At which share of Al replaced by In does the mean nearest-neighbour distance of Al3GaO6 (Pm) reach 1.94 Å, within 0.01 Å? Runs with PBEsol in VASP answer this. The choice is limited to 0, 33.3, 66.7 and 100 %, since calculations are possible at these settings and at no others.

A first run at 0 % yields 1.88 Å. The search began at the limit of the available settings, and the result there was too low. With only one direction left open, the next run took 33.3 % and returned 1.91 Å.

A linear estimate puts the target at roughly 67 %, so the next run is at 66.7 %, the closest setting. It gives 1.96 Å. No setting reaches the target. The neighbouring settings 33.3 % and 66.7 % bracket 1.94 Å, but neither result is within the tolerance. The closer one is 66.7 %, at 1.96 Å, and a straight line between the two results would reach the target at about 53 %.

Taken together, the runs form the sequence shown in the table below, from first to last.

| share replaced (%) | mean nearest-neighbour distance (Å) |
|---|---|
| 0 | 1.88 |
| 33.3 | 1.91 |
| 66.7 | 1.96 |